Which of 9 crystals that contain barium reaches a minimum direct gap of 2.390 eV within 0.100 eV? We answer this by calculating each candidate in turn with rSCAN in VASP. Before these calculations, we relax the crystal structures with r2SCAN.

The known mean atomic mass of all candidates appears in the table below.

| candidate | mean atomic mass (u) |
|---|---|
| BaZrAl2O6 (P4/mmm) | 38 |
| Ba2SrTi3O9 (Amm2) | 43 |
| BaCaHf2O6 (Fm-3m) | 63 |
| Ba2TaBiO6 (Amm2) | 76 |
| Ba2ZnN2 (I4/mmm) | 74 |
| Ba2ScNbO6 (Amm2) | 51 |
| Ba2Nb2O7 (C2/m) | 52 |
| Ba3ZrTi2O9 (Pmm2) | 50 |
| Ba2CdN2 (I4/mmm) | 83 |

Earlier work on crystals that contain barium shows the minimum direct gap mostly falling as the mean atomic mass rises, so candidates with a higher mean atomic mass are expected to have a smaller minimum direct gap.

1. We begin with BaCaHf2O6, which gives 4.196 eV.
2. Too high. The next candidate, Ba2CdN2, has a higher mean atomic mass (83 u) and yields 0.655 eV.
3. From a linear estimate, the target lies at a mean atomic mass of about 73 u. Among the candidates left, Ba2ZnN2 is closest with 74 u, giving 0.762 eV.

After three runs, the search ends without a match. The results so far and the search rule place the mean atomic mass of the wanted crystal between 63 u and 74 u, yet none of the untried candidates falls in that range. The closest result belongs to Ba2ZnN2, at 0.762 eV.